At which strain along [001] under uniaxial stress does the density of Ba3ZrHf2O9 (P4/mmm) reach 7.76 g/cm³, within 0.01 g/cm³? I ran LDA calculations in VASP to find out. The settings we could run are -3, -1.5, 0, +1.5 and +3 %. Nothing in between was computed.

The first calculation, at 0 %, gives 7.90 g/cm³.

The value so far is too high. Since stretching a crystal usually lowers its density, the next run goes to +3 %, which gives 7.76 g/cm³. This one is inside the tolerance, and the search ends with two runs.